The question was at which share of Se replaced by Te the lattice parameter a of MgZnSe2 (P3m1) would reach 7.2555 Å, within 0.0300 Å, and we answered it with PBE calculations in VASP. Only the settings 0, 12.5, 62.5, 87.5 and 100 % are admissible for the calculations.

We opened with a run at 87.5 %. It returned 7.6649 Å. The value was above the target, but a single point did not show the direction, so we tried 12.5 % next and got 7.2409 Å. That fell inside the tolerance, and we were done after two runs. By interpolation between the runs, the setting for exactly 7.2555 Å was about 15.1 %.